Selecting among crystals of space group R-3 that contain oxygen by volume per atom

The aim here is to find which of 10 crystals of space group R-3 that contain oxygen has a volume per atom of 13.9 Å³ within 0.2 Å³, calculating the volume per atom with PBE in VASP 6.6.1 for one candidate at a time. Each candidate's mean atomic mass, available before the search, appears in the table below.

```
candidate,mean atomic mass (u)
La2YGaO6,53.24
KTaO3,53.61
Ba2LaRuO6,61.06
La4Zr3O12,53.75
La2GaFeO6,49.94
TaHO3,45.99
TiFeO3,30.34
Na2TaNbO6,41.58
ZrTeH2O6,31.68
La2MnAlO6,45.57
```

Since earlier results for crystals of space group R-3 that contain oxygen mostly pair a higher mean atomic mass with a larger volume per atom, candidates were chosen with this in mind.

The search begins with TiFeO3, which gives a volume per atom of 10.5 Å³. To raise the value, the search moves to a higher mean atomic mass and takes TaHO3 (45.99 u), which gives 12.4 Å³. Drawing a straight line through the last two points gives a mean atomic mass of roughly 58.35 u for the target, and the nearest remaining candidate, Ba2LaRuO6 (61.06 u), yields 15.9 Å³. A linear estimate based on the last two results suggests a mean atomic mass of about 52.45 u. The nearest remaining candidate is La2YGaO6, at 53.24 u, with a result of 13.9 Å³. This crystal meets the target within the tolerance and ends the search.